For AlN (wurtzite), the biaxial strain in the (0001) plane giving an in-plane stress of -10.262 GPa within 1.000 GPa is located with LAK calculations in VASP. Results can be obtained at -2, -1, +1 and +2 % and at no intermediate or additional settings.

Starting at -1 %, the result is -5.227 GPa. It is known that more stretching needs more tensile stress. With the current value too high, -2 % was therefore chosen next, and -10.875 GPa was obtained. The target of -10.262 GPa is thus met within the tolerance, and the search is concluded after two runs. Interpolation between the runs places exactly -10.262 GPa at about -1.89 %.